The search is for one of 12 crystals of space group F-43m with a maximum atomic spin moment of 2.500 μB, give or take 0.100 μB. Each candidate is calculated in turn with PBEsol in the unnamed code. Earlier calculations already give the density of states near the Fermi level of each candidate, as listed below.

| candidate | DOS within 0.2 eV of the Fermi level (states/eV per atom) |
|---|---|
| TiNiCuW | 1.33 |
| CoCuAgMo | 1.06 |
| Fe2IrSn | 0.56 |
| CaNdMg4 | 1.63 |
| Ti2TaW | 1.76 |
| MnCoOsSi | 0.58 |
| Fe2CoPb | 0.78 |
| GdInPt4 | 0.57 |
| GaFe2Co | 0.78 |
| Fe2RuSn | 0.64 |
| AlCu2Mo | 0.97 |
| Fe2CoSi | 0.41 |

For crystals of space group F-43m, earlier results show that density of states near the Fermi level and maximum atomic spin moment tend to move in opposite directions: a higher density of states near the Fermi level mostly means a smaller maximum atomic spin moment. We use this to pick the next candidate. The search begins with Ti2TaW, giving 0.102 μB. That is too low, so the next pick has a lower density of states near the Fermi level: CoCuAgMo, at 1.06 states/eV per atom. It gives 0.777 μB. The value lies below the target. A crystal with a lower density of states near the Fermi level should help, so MnCoOsSi (0.58 states/eV per atom) is next, giving 2.749 μB. Drawing a straight line through the last two points suggests a density of states near the Fermi level of roughly 0.64 states/eV per atom. The nearest remaining candidate is Fe2RuSn (0.64 states/eV per atom), which gives 2.864 μB. With Fe2RuSn, the value moved away from the target rather than toward it. The density of states near the Fermi level is a guide, not the whole answer, so we carry on. Since the result is too high, the next candidate has a higher density of states near the Fermi level. This is GaFe2Co, with 0.78 states/eV per atom. Its result: 2.556 μB. That settles it: this crystal is the one we were after.